We sought the thickness of a film with (110) faces at which the density of states near the Fermi level of AlIr (CsCl type) reaches 0.76 states/eV per atom, within 0.03 states/eV per atom. The density of states near the Fermi level was calculated with PBEsol in the unnamed code. Only 4.2, 8.5, 12.7 and 16.9 Å are available as settings for the runs.

A first calculation at 16.9 Å yields 0.24 states/eV per atom.

The result of the first run was too low. That run used a setting at the end of the range, so only one side was left to search. With 8.5 Å, the value was 0.42 states/eV per atom.

The target was not yet reached, so we went on to 4.2 Å. It gives 0.75 states/eV per atom.

This lies within the tolerance, which ends the search after three runs.